Here we search for the thickness of a film with (11-20) faces that gives Al2PN (P3m1) a minimum direct gap of 1.61 eV, within 0.04 eV. Each run is a calculation with PBE in Quantum ESPRESSO. One practical point before we go on: calculations can be done only at 3.5, 5.2, 7 and 8.7 Å.

We start at 7 Å and get 1.53 eV.

We are below the target, and one run is not enough to know the direction. So the next run is at 5.2 Å, and it gives 1.62 eV.

We have hit the target of 1.61 eV closely enough, so no more runs are needed. In total the search took two runs.